The question is at which biaxial strain in the plane normal to [001] the volume per atom of Cu3N (Pm-3m) reaches 13.46 Å³, within 0.03 Å³. I answer it with PBEsol calculations in the unnamed plane-wave code. I can run the calculations only at the following settings: 0, +0.6, +1.2, +1.8, +2.4 and +3 %.

Run 1 is at 0 %. It gives 13.34 Å³.

The result so far is too low. Since stretching a crystal usually gives it more volume, I move to +0.6 %, which gives 13.47 Å³.

That meets the target of 13.46 Å³ within the tolerance, and the search ends after two runs.

Interpolating between the runs, I would expect exactly 13.46 Å³ at about +0.554 %.